Matching a target maximum zone-centre phonon frequency without LO shift within a set of crystals with the fluorite structure

Among 9 crystals with the fluorite structure, one with a maximum zone-centre phonon frequency without LO shift of 312 cm⁻¹, within 6 cm⁻¹, is to be found. Candidates are calculated one at a time with AM05 in VASP 6.6.1.

Values of mean nearest-neighbour distance from earlier calculations are given for each candidate in the table below.

```
candidate	mean nearest-neighbour distance (Å)
CaF2	2.36
RuSi2	2.44
LuH2	2.15
LuBr2	2.95
CaCl2	2.89
NiSi2	2.33
CoSi2	2.30
TiSi2	2.54
SrF2	2.51
```

Earlier results for crystals with the fluorite structure show that those with a larger mean nearest-neighbour distance mostly have a lower maximum zone-centre phonon frequency without LO shift. This was used to guide the choice.

The search starts with CaCl2, for which a maximum zone-centre phonon frequency without LO shift of 188 cm⁻¹ is obtained. The value lies below the target. A smaller mean nearest-neighbour distance is therefore sought, and TiSi2, at 2.54 Å, gives 315 cm⁻¹. This crystal meets the target. The search was completed in two runs.